## Crystals that contain zinc selected by band gap

This section identifies which of 15 crystals that contain zinc has a band gap of 1.0 eV, within 0.1 eV. The band gap is calculated for one candidate at a time with PBEsol in GPAW 26.7.0. Earlier calculations give the mean nearest-neighbour distance of each candidate, as listed in the following table.

```
candidate	structure	mean nearest-neighbour distance (Å)
Mn3Zn4Fe	P4/mmm	2.5881
MnZn2Au	P4/mmm	2.6380
ZnPbSeS	P4/mmm	2.7889
ZnO	P6_3/mmc	1.9743
MgZnCdSe3	P3m1	2.5119
ZnGe2SnO7	C2	1.8156
MgZn2Al2Si3N8	Pm	1.8119
ZnCd2Te2S	P3m1	2.5788
Zn3CdTe2Se2	Cmm2	2.5306
MgZnSe2	P-6m2	2.5133
Ba2ZnMoO6	Fm-3m	2.1279
Na3Li3ZnGa2	Cm	2.7327
ZnCu2SiTe4	I-4	2.5457
Hf3ZnGa3Co2	P-6	2.5371
ZnAg	P4/mmm	2.6989
```

For crystals that contain zinc, previous results show a smaller band gap in most cases where the mean nearest-neighbour distance is larger. This relation directs the search.

Calculated first, ZnCu2SiTe4 has a band gap of 0.4 eV.

As the result falls short of the target, the next candidate has a smaller mean nearest-neighbour distance. This is Ba2ZnMoO6, at 2.1279 Å, which gives 2.2 eV.

By a linear estimate, the target corresponds to a mean nearest-neighbour distance of about 2.4064 Å. MgZnCdSe3, whose mean nearest-neighbour distance of 2.5119 Å is nearest among the remaining candidates, yields 1.0 eV.

This crystal thus meets the target of 1.0 eV within the tolerance and ends the search after three runs.